# Search over biaxial strain in the (001) plane for a prescribed volume per atom of La2YCu3O6 (C2/m)

The question addressed here is which biaxial strain in the (001) plane gives La2YCu3O6 (C2/m) a volume per atom of 16.973 Å³, with a tolerance of 0.030 Å³. The answer is obtained from PBEsol calculations in VASP 6.6.1. The set of admissible settings is restricted to -1.5, 0, +1.5 and +3 %.

Starting at 0 %, the value obtained is 16.796 Å³. The present value is too low. As stretching a crystal usually gives it more volume, the appropriate next setting is +1.5 %. The calculation at this setting gives 16.963 Å³. The result matches the target within the tolerance, and the workflow stops after two runs.